# Searching crystals that contain lead for a given band gap

Among 13 crystals that contain lead, the search looks for one with a band gap of 1.6 eV (within 0.1 eV). Each candidate is calculated separately with PBEsol in ABINIT 10.8.3. The crystal structures had been relaxed with PBE before these calculations were made.

Below, the candidates are listed with their mean atomic mass, which did not need to be calculated for the search.

| candidate | structure | mean atomic mass (u) |
|---|---|---|
| Si6GePb | P3m1 | 56.04 |
| Hg2Pb2Te3Se | Cm | 159.67 |
| NbAlPb2O6 | P4/mmm | 63.03 |
| SnPbTeS | Pm | 121.39 |
| SnPb3Se4 | P4/mmm | 132.02 |
| HfAl2PbO6 | Imm2 | 53.56 |
| HfTiPb2O6 | Amm2 | 73.68 |
| HfSn2Pb3O9 | P4/mmm | 78.77 |
| SrSnPb2 | P4/mmm | 155.18 |
| Pb3Se2S | Immm | 135.27 |
| ZrTiPb2O6 | P4/mmm | 64.95 |
| SrPb3 | Cu3Au type | 177.30 |
| SrTi2PbO6 | P4mm | 48.65 |

Among crystals that contain lead, earlier results suggest that the band gap mostly falls as the mean atomic mass rises. The search uses this to choose the next candidate.

The search starts with HfAl2PbO6, whose band gap turns out to be 3.0 eV. Too high, so the next choice is SnPbTeS, whose mean atomic mass is higher (121.39 u). The result is 0.4 eV. Drawing a straight line through the last two points gives a mean atomic mass of roughly 90.08 u for the target, and the nearest remaining candidate, HfSn2Pb3O9 (78.77 u), yields 1.6 eV. With this result the search is complete. It took three runs in total.